Matching a required band gap within crystals of space group Pm

Among 15 crystals of space group Pm, one with a band gap of 1.936 eV (tolerance 0.100 eV) is sought. The band gap is calculated candidate by candidate using PBE+D3(BJ) in GPAW. Structural relaxation was carried out separately, with PBE, before these values were calculated. The mean atomic mass of each candidate is already known and is listed below.

```
candidate    mean atomic mass (u)
Zn7HgSe8                     80.6
Si5GeSb8                     84.8
Al4GaInB2P8                  35.1
AlGaIn2Sb4                  101.7
GaAlN2                       31.2
MgZnO2                       30.4
AlGa5As3P3                   57.8
Si3GeSn4                     79.0
MgZnCd2Se4                   78.8
GeSn4Pb3                    146.1
Si2GeSnO8                    31.3
Zn7HgSe4S4                   68.9
In4As2PN                     81.8
Si5GeP8                      32.9
Sr2AlIn3S8                   57.4
```

The choice is guided by earlier results for crystals of space group Pm: in these, the band gap is mostly smaller where the mean atomic mass is higher.

In4As2PN is tried first and gives 0.000 eV.

The result falls short of the target, so a crystal with a lower mean atomic mass is needed. MgZnO2, with 30.4 u, gives 1.876 eV.

With this result the crystal sought has been found, and the search ends.